Which of 10 crystals of space group Cmcm has a volume per atom of 11.203 Å³, within 0.300 Å³? The volume per atom is calculated for one candidate at a time, with HSE06 in the unnamed code.

Known values of the mean atomic mass for the candidates are given in the following table.

| candidate | mean atomic mass (u) |
|---|---|
| VB | 30.9 |
| InAg2 | 110.2 |
| Ag2Sn | 111.5 |
| MgTi2O5 | 25.0 |
| Ti2W | 93.2 |
| AlCu2 | 51.4 |
| Ti3Ru | 61.2 |
| TaSi2 | 79.0 |
| SrCuO2 | 45.8 |
| TiV2C | 40.4 |

Earlier results for crystals of space group Cmcm show that those with a higher mean atomic mass mostly have a larger volume per atom. This was used to guide the choice of candidates.

TaSi2 is calculated first. A volume per atom of 14.863 Å³ is obtained.

Since the value is too high, a candidate with a lower mean atomic mass is chosen. SrCuO2 (45.8 u) gives 13.935 Å³.

The last value lies above the target. Moving to a lower mean atomic mass, MgTi2O5 (25.0 u) is calculated, and 11.270 Å³ is obtained.

The target of 11.203 Å³ is matched within the tolerance by this crystal, and the search was closed after three runs.